# NaF (rock salt): the biaxial strain in the (001) plane at which a target volume per atom is reached

For NaF (rock salt), the biaxial strain in the (001) plane is to be found at which the volume per atom comes to 12.51 Å³, with a tolerance of 0.03 Å³. The runs are done with PBEsol in Quantum ESPRESSO 7.5. Runs may be carried out at -1.6, -0.8, 0, +0.8 and +1.6 %, and at no other settings.

The first run is made at 0 %, and 12.34 Å³ is obtained. It is known that stretching a crystal usually gives it more volume. With the current value too low, the search was therefore moved to +0.8 %, which gave 12.49 Å³. This result is accepted, as it falls within the tolerance of the target. The search required two runs.